Problem: which of 12 crystals that contain iridium has a mean nearest-neighbour distance of 2.4184 Å, within 0.0200 Å? We calculate the mean nearest-neighbour distance one candidate at a time, with PET-OMat-S in UPET 0.3.1. The following table lists the mean atomic mass of each candidate, which is known beforehand.

```
candidate   structure  mean atomic mass (u)
FeCuIr4Se8      F-43m                108.57
Al5Cu3Ir         Imm2                 57.53
PtIr3Si4         P4mm                110.51
YIrC2            Amm2                 76.29
Al2CuIr        P4/mmm                 77.43
Ni2PtIrSi2       P3m1                 93.48
FeNiIr2         P-6m2                124.74
IrRu2WO8         P2/m                 58.85
NiIr            P-3m1                125.46
CeIrAs       P6_3/mmc                135.75
IrMoO4           Cmmm                 58.69
Al5Ag2IrRu       Pmm2                 71.55
```

We can use a trend found in earlier results for crystals that contain iridium. In these crystals, the mean nearest-neighbour distance is mostly larger where the mean atomic mass is higher. That guides our choice. A first calculation for IrMoO4 yields a mean nearest-neighbour distance of 2.0062 Å. The last result lies below the target. We pick PtIr3Si4, since its mean atomic mass of 110.51 u is higher. Its result is 2.4223 Å. That is close enough to 2.4184 Å. This crystal is our answer.